# A survey of crystals that contain lutetium for a chosen elastic constant C11

Calculations with MACE-MPA-0 in MACE are used to identify which of 9 crystals that contain lutetium reaches an elastic constant C11 of 218.13 GPa, within 5.00 GPa, by taking the candidates one at a time.

Each candidate's formation energy is available from earlier calculations, and the table that follows sets these values side by side.

```
candidate	structure	formation energy (eV/atom)
LuTiSeO6	P312	-2.382
LuFeBC	P4mm	-0.246
Lu2GaInO6	P-3m1	-2.594
Lu4Y2O9	R3	-3.726
LaLuSc2O6	P-3m1	-3.663
LuSc3O6	R3	-3.708
LuYHg6	R-3m	-0.283
La5LuO9	R3	-3.603
LaLuCu2Te2O2	P4mm	-1.901
```

Since earlier results for crystals that contain lutetium show that a higher formation energy mostly goes with a lower elastic constant C11, the formation energy of each candidate serves as a guide in choosing which one to try.

We start with LuSc3O6, for which the calculation gives 296.65 GPa. Since the value lies above the target, we turn to a crystal with a higher formation energy, namely LaLuCu2Te2O2 with -1.901 eV/atom, and obtain 134.61 GPa. The linear estimate based on the two most recent results is a formation energy of about -2.832 eV/atom. Lu2GaInO6 comes closest among the remaining crystals, at -2.594 eV/atom, and gives 216.98 GPa. Because this result meets the target of 218.13 GPa within the tolerance, this crystal is the one the search was after.